Finding the share of Ge replaced by Si that gives Pd2Ge (P-62m) a chosen formation energy

For Pd2Ge (P-62m), we search for the share of Ge replaced by Si that brings the formation energy to -0.5813 eV/atom, allowing a deviation of 0.0090 eV/atom. All runs use PBEsol in VASP. Only the following settings are available for runs: 0, 33.3, 66.7 and 100 %.

We begin at 33.3 % and obtain -0.6310 eV/atom. We are below the target and do not yet know in which direction the value rises, so a second run is made at 0 %. It yields -0.5760 eV/atom. We have reached the target of -0.5813 eV/atom within the tolerance, which ends the search. Interpolated between the runs, the value would equal -0.5813 eV/atom at roughly 3.2 %.